Which strain along [100] under uniaxial stress gives WSnO5 (Pm) the minimum direct gap we want?

For WSnO5 (Pm), which strain along [100] under uniaxial stress gives a minimum direct gap of 1.762 eV, within 0.050 eV? I find out by running HSE06 calculations in VASP. I took crystal structures that had already been relaxed with PBEsol. Keep in mind that the calculations cover just -2.4, -1.2, 0, +1.2 and +2.4 %. Values in between were not computed.

The first calculation is at +2.4 %. It gives 2.494 eV. My first run already used a setting at one end of the range, and its value came out too high. That leaves only settings on one side, so I try +1.2 % next. It gives 2.233 eV. Drawing a straight line through the last two results, I expect the target near −1.0 %. I run the closest available setting, −1.2 %, and get 1.745 eV. This meets the target of 1.762 eV within the tolerance, and the search stops.